## Finding a crystal with a set mean nearest-neighbour distance among crystals of space group I4/mmm that contain carbon

The task is to find which of 12 crystals of space group I4/mmm that contain carbon has a mean nearest-neighbour distance of 1.834 Å, within 0.020 Å. The mean nearest-neighbour distance is calculated one candidate at a time with SevenNet-l3i5 in SevenNet 0.13.0.

For each candidate, the mean atomic mass is already known, as listed below.

```json
[
  {"candidate": "TiTa2Mo2C5", "mean atomic mass (u)": 66},
  {"candidate": "YNi2B2C", "mean atomic mass (u)": 40},
  {"candidate": "LaRh2B2C", "mean atomic mass (u)": 63},
  {"candidate": "Zr4TaC5", "mean atomic mass (u)": 61},
  {"candidate": "TiTa2V2C5", "mean atomic mass (u)": 57},
  {"candidate": "LaCo2C2", "mean atomic mass (u)": 56},
  {"candidate": "HfTa2C3", "mean atomic mass (u)": 96},
  {"candidate": "Cd4CI4", "mean atomic mass (u)": 108},
  {"candidate": "LuNi2B2C", "mean atomic mass (u)": 54},
  {"candidate": "Au2BC2", "mean atomic mass (u)": 86},
  {"candidate": "Ta3NbC4", "mean atomic mass (u)": 85},
  {"candidate": "ZrHf2C3", "mean atomic mass (u)": 81}
]
```

Earlier results for crystals of space group I4/mmm that contain carbon show that those with a higher mean atomic mass mostly have a larger mean nearest-neighbour distance. That gives a sensible way to choose which candidate to try.

1. The first candidate is HfTa2C3, and its mean nearest-neighbour distance comes out at 2.238 Å.
2. That is too high, so the next candidate should have a lower mean atomic mass: TiTa2Mo2C5, with a mean atomic mass of 66 u. It gives 2.163 Å.
3. The value is too high. Going to a lower mean atomic mass leads to LuNi2B2C at 54 u, which gives 1.846 Å.

This is close enough to the target of 1.834 Å, so the search ends here, after three runs.